Among 16 crystals of four elements, find one with a formation energy of -0.9777 eV/atom to within 0.1000 eV/atom. Each candidate needs its own r2SCAN calculation in GPAW 26.7.0.

For each candidate we already have the mean atomic mass:

\begin{tabular}{lrr}
\hline
candidate & structure & mean atomic mass (u) \\
\hline
CdAu2SiTe4 & I-42m & 131 \\
Sc3Al2InN6 & P-1 & 32 \\
Cd2Ge2AsP3 & C2 & 67 \\
Al2GaBSb4 & Cm & 78 \\
HfVW2Si4 & Pmm2 & 89 \\
PtRuSiGe & P2\_1 & 99 \\
MgZn5Se3S3 & P3m1 & 57 \\
Si3GeSnC3 & Pm & 39 \\
Zr3TiSe2O6 & Pm & 48 \\
Ga4TeSeS2 & Fmm2 & 69 \\
InGe3H3O6 & R3m & 33 \\
MgZnCo2F10 & C2 & 28 \\
Nb2Cd3SbP3 & R3m & 82 \\
Cd6Te4SeS & Cm & 108 \\
SrCaPd8Sn4 & I422 & 104 \\
YTi2CuO6 & Pmn2\_1 & 34 \\
\hline
\end{tabular}

Earlier work on crystals of four elements helps here. In those crystals, the formation energy mostly rises as the mean atomic mass rises. So we pick candidates accordingly.

The first candidate is MgZnCo2F10. Its formation energy comes out at -2.5511 eV/atom. The result is below the target. We move to Al2GaBSb4, with a higher mean atomic mass of 78 u. Its result is -0.0195 eV/atom. A straight line through the last two results puts the target at a mean atomic mass of about 59 u. Of the candidates left, MgZn5Se3S3 comes nearest, at 57 u, and it gave -1.0263 eV/atom. The search ends here. This crystal is the one.